Among 10 films with (101) faces that contain oxygen, one is sought whose minimum direct gap lies within 0.090 eV of 4.985 eV. Candidates are calculated one after the other, using r2SCAN in the unnamed code.

For each candidate, the mean nearest-neighbour distance is known from earlier calculations. The values follow.

```
candidate,crystal structure,film,mean nearest-neighbour distance (Å)
BeO(101),P4_2/mnm,9.3 Å,1.561
CO2(101),P4_12_12,9.9 Å,1.299
HfO2(101),P4_2/nmc,14.6 Å,2.058
ZrSO(101),P4/nmm,9.3 Å,2.272
YVO4(101),I4_1/a,13.7 Å,1.805
ZrO2(101),P4_2/nmc,14.7 Å,2.067
CaMoO4(101),I4_1/a,9.5 Å,1.864
SiO2(101),rutile,9.0 Å,1.677
LaClO(101),P4/nmm,14.2 Å,2.569
TiO2(101),I4_1/amd,14.0 Å,1.873
```

Within films with (101) faces that contain oxygen, the minimum direct gap is mostly smaller where the mean nearest-neighbour distance is larger. Earlier results show this trend. It guides which candidate comes next.

1. The search starts with CaMoO4(101). The result is 4.107 eV.
2. The result is below the target. The next candidate should have a smaller mean nearest-neighbour distance. SiO2(101), at 1.677 Å, gives 4.979 eV.

This crystal is the match. The search took two runs.